### Selection of crystals that contain zirconium by effective electron mass

The aim is to identify, among 11 crystals that contain zirconium, a crystal with an effective electron mass within 0.050 mₑ of 0.682 mₑ. The effective electron mass is obtained with PBE in FLEUR for a single candidate at a time. Before these calculations, the structures were relaxed with a different method, PBEsol. Earlier calculations provide the band gap for every candidate. These values are given in the following table.

```
candidate      structure  band gap (eV)
CaZr2SnO6         P4/mmm           2.70
ZrCdAu6Se6            R3           0.48
CaZrO3              P4mm           3.48
Zr2SN2          P6_3/mmc           0.61
ZrO2              P2_1/c           3.65
ZrO2            fluorite           3.39
ZrCoBi      half-Heusler           1.02
Li2ZrMoO6             R3           3.17
ZrO2            P4_2/nmc           4.06
BaSrZrPbO6         F-43m           2.52
Lu2Zr2O7           Fd-3m           2.29
```

For crystals that contain zirconium, previous results indicate that the effective electron mass is mostly larger where the band gap is larger. The choice of the next candidate is based on this trend.

BaSrZrPbO6 is calculated first and gives 0.376 mₑ.

The value lies below the target. The search therefore turns to Li2ZrMoO6, whose band gap of 3.17 eV is larger, and obtains 2.806 mₑ.

A straight line through the last two results places the target at a band gap of about 2.60 eV. Of the remaining candidates, CaZr2SnO6 comes nearest (2.70 eV), and it gives 0.713 mₑ.

Since this result is within the tolerance, the crystal in question is the one looked for.